Selection of a crystal by band gap from crystals of space group Imm2

This search runs through 9 crystals of space group Imm2 one at a time, calculating the band gap with r2SCAN0 in VASP 6.6.1, until one gives 0.89 eV within 0.10 eV. The geometries had been relaxed with r2SCAN before the present calculations.

The candidates and their known mean atomic masses:

```json
[
  {"candidate": "Al5Sb3As2", "mean atomic mass (u)": 65},
  {"candidate": "AlIn2N3", "mean atomic mass (u)": 50},
  {"candidate": "In5Sb3As2", "mean atomic mass (u)": 109},
  {"candidate": "Si4Ge5Sn", "mean atomic mass (u)": 59},
  {"candidate": "GaBiTeS2", "mean atomic mass (u)": 94},
  {"candidate": "AlB2N3", "mean atomic mass (u)": 15},
  {"candidate": "AlGa2N3", "mean atomic mass (u)": 35},
  {"candidate": "Al3AsPN", "mean atomic mass (u)": 33},
  {"candidate": "GaSbTeS2", "mean atomic mass (u)": 77}
]
```

Among crystals of space group Imm2, a higher mean atomic mass has mostly gone with a smaller band gap in earlier results. The search uses this as a guide. First, Al5Sb3As2 is calculated. Result: 2.39 eV. Above target, so the next candidate is GaBiTeS2, with a higher mean atomic mass of 94 u. It gives 2.50 eV. With GaBiTeS2, the value moved away from the target instead of toward it. The mean atomic mass is only a rough guide. The search proceeds. Since the value is above the target, the search moves to a higher mean atomic mass. In5Sb3As2, at 109 u, yields 0.82 eV. With this result inside the tolerance, the crystal is identified and the search is complete after three runs.